## Which of the crystals that contain gallium has the effective hole mass we want

Here we have 10 crystals that contain gallium, and we want the one whose effective hole mass is 0.23 mₑ, give or take 0.02 mₑ. The effective hole mass of each candidate gets calculated with r2SCAN in VASP, one after the other. Earlier calculations have the band gap for all the candidates, listed below.

```
candidate       structure  band gap (eV)
Ti2GaPt2Sb          I-42d            0.9
AlGaIn2AsP3          Amm2            1.2
Ga5BN6                 R3            2.8
AlGaInSb3              Cc            0.8
Sc3Ga5N8             P3m1            2.4
LiGaC        half-Heusler            1.3
Ga4SbAsP2              Pm            0.6
AlGa2P3            P6_3mc            1.7
Ga2In3P5               C2            1.5
MgAlGaO4              R3m            3.7
```

We can lean on earlier results here. For crystals that contain gallium, a larger band gap mostly comes with a larger effective hole mass.

The search opens with Ga4SbAsP2, with an effective hole mass of 0.19 mₑ. The result lies below the target. The next candidate therefore has a larger band gap, namely AlGaInSb3 at 0.8 eV, and gives 0.10 mₑ. Here the rule of thumb fails, since AlGaInSb3 ends up further from the target, so something besides the band gap plays a part. Because the result is too low, we choose AlGaIn2AsP3, whose band gap of 1.2 eV is larger. Its result is 0.22 mₑ. Here we have it: this crystal is the one we wanted.